## Screening crystals that contain nitrogen for a chosen effective hole mass

Which of these 13 crystals that contain nitrogen has an effective hole mass of 0.827 mₑ? We accept anything within 0.030 mₑ and check candidates one by one with PBE+D3(BJ) calculations in CP2K 2026.2. The geometry of each crystal comes from an earlier relaxation with PBE.

Earlier calculations give us the band gap of every candidate, as listed here:

\begin{tabular}{lr}
\hline
candidate & band gap (eV) \\
\hline
Al2Ga6P7N (Pm) & 0.737 \\
GaAl3N4 (Pm) & 3.440 \\
Cs2Zn3SeN2 (P6/mmm) & 0.312 \\
Si5PbN8 (I-4) & 2.131 \\
Si3N4 (P31c) & 4.717 \\
Ga3AlN4 (Pm) & 2.225 \\
AlGa5N6 (Cm) & 2.053 \\
Si2GeN4 (P2\_1/m) & 3.654 \\
Cs2Zn3TeN2 (P6/mmm) & 0.408 \\
AlB2N3 (Imm2) & 3.094 \\
Si3Ge3N8 (Imm2) & 2.053 \\
SiGe5N8 (R-3m) & 2.102 \\
Si3Ge3N8 (R-3m) & 2.540 \\
\hline
\end{tabular}

For crystals that contain nitrogen, earlier results suggest that a larger band gap mostly goes with a larger effective hole mass. That tells us which candidate to try.

First up is Si3N4, with an effective hole mass of 1.440 mₑ. The result exceeds the target, so a smaller band gap is needed. Si3Ge3N8 (R-3m) has 2.540 eV and gives 0.821 mₑ. This is the crystal we were looking for, so the search ends here.